Among 10 crystals of space group Cm that contain phosphorus, we search for one with a transverse speed of sound of 3.63 km/s, within 0.03 km/s. Candidates are calculated one at a time with PBEsol in VASP 6.6.1.

Earlier calculations provide the volumes per atom below for the candidates.

```
candidate      volume per atom (Å³)
Al2Ga3AsP4                    20.73
Al2GaInSbAsP2                 24.13
TaNbP2                        15.50
Al2InSbP2                     24.62
AlGa2As2P                     21.87
Ga4InP5                       21.05
TaNb3As2P2                    16.32
Ga4InAs2P3                    22.07
Ga2InAsP2                     22.58
Al2AsP                        21.65
```

For crystals of space group Cm that contain phosphorus, earlier results show that a larger volume per atom mostly goes with a lower transverse speed of sound, and the choice of candidates follows this. First, Al2GaInSbAsP2 is calculated: 2.76 km/s. Too low, so we move to a smaller volume per atom: TaNbP2, with 15.50 Å³, gives 3.62 km/s. This crystal satisfies the target within tolerance and is the one sought.